What strain along [0001] under uniaxial stress brings the uniaxial stress of Ta3WC4 (R-3m) to -5.717 GPa, within 0.500 GPa? This was settled by calculations with PET-MAD-S 1.6, using UPET 0.3.1. Only -2, -1, +1 and +2 % are available as settings for these runs.

A value of 5.110 GPa was obtained from the first run, at +2 %. Because the result so far was too high and more stretching needs more tensile stress, -1 % was chosen next. It gave -2.692 GPa.

A straight line through the last two runs reaches the target at about -2.2 %. The nearest available setting, -2 %, was run next and gave -5.505 GPa. This agrees with the target of -5.717 GPa within the tolerance. In total, three runs were made.